A search was undertaken among 14 films that contain oxygen for an ionisation energy of 4.118 eV, within 0.100 eV. Candidates are treated individually, with HSE06 in the unnamed plane-wave code. The mean nearest-neighbour distance of each candidate is known from earlier calculations and is listed below.

| candidate | crystal structure | film | mean nearest-neighbour distance (Å) |
|---|---|---|---|
| GeO2(10-11) | P3_121 | 10.3 Å | 1.70 |
| TiZnO3(10-11) | R-3 | 12.5 Å | 1.86 |
| K2Ge2Pb2O7(10-10) | P-3 | 15.0 Å | 1.96 |
| MoO2(110) | fluorite | 8.7 Å | 2.05 |
| MgGeO3(10-11) | R-3 | 12.3 Å | 1.86 |
| LaZnPO(100) | P4/nmm | 12.0 Å | 2.35 |
| ZnAlNO(100) | Pca2_1 | 13.7 Å | 1.84 |
| Ba3MoO6(010) | C2/m | 6.0 Å | 2.10 |
| SrCa4O5(010) | C2/m | 3.4 Å | 2.16 |
| ZnGeO3(10-11) | R-3 | 16.5 Å | 1.85 |
| Pb3O4(100) | Pbam | 6.8 Å | 2.19 |
| AlAgO2(10-10) | P6_3/mmc | 5.0 Å | 1.90 |
| ScTaO4(110) | P2/c | 7.3 Å | 1.88 |
| LaBiO4(001) | C2/c | 6.2 Å | 2.12 |

Among films that contain oxygen, earlier results indicate that a larger mean nearest-neighbour distance mostly goes with a lower ionisation energy. The selection of candidates is guided accordingly.

The search started from MgGeO3(10-11), for which the calculated ionisation energy is 7.056 eV.

Since the value exceeds the target, the next candidate was chosen with a larger mean nearest-neighbour distance. This is SrCa4O5(010), at 2.16 Å, and the result was 4.497 eV.

A straight line through the last two results places the target at a mean nearest-neighbour distance of about 2.20 Å. Of the remaining candidates, Pb3O4(100) comes nearest, at 2.19 Å, and it gave 6.753 eV.

The result for Pb3O4(100) moved away from the target, contrary to the rule of thumb, which indicates that mean nearest-neighbour distance is not the only factor. The search continues. Because the result is too high, a candidate with a larger mean nearest-neighbour distance followed, namely LaZnPO(100) with 2.35 Å. The calculated value is 4.157 eV.

This crystal is therefore the one sought, and the search is concluded after four runs.